Finding the biaxial strain in the (11-20) plane that gives Ti6InPb (P-6m2) a chosen density

Our aim is a density of 7.151 g/cm³ for Ti6InPb (P-6m2), within 0.002 g/cm³, by choosing the biaxial strain in the (11-20) plane. We find the right setting through PET-OMAD-S calculations done with UPET. Keep in mind that runs are possible at -3, -2, -1 and 0 % and at no other settings.

A first run at 0 % gives a value of 7.144 g/cm³. The result is too low. Physics helps with the next choice here: stretching a crystal usually lowers its density. Following this, we move to -2 %, which gives 7.200 g/cm³. Since the target falls between the values at -2 % and 0 %, the next run is at -1 %, between these two settings. We obtain 7.155 g/cm³. At this point the search stops. The results for -1 % and 0 %, two adjacent settings, enclose the target of 7.151 g/cm³, but neither is within the tolerance, and no setting lies between them. Of the two, -1 % comes closest with 7.155 g/cm³. Interpolating linearly, one would expect the target near -0.6 %.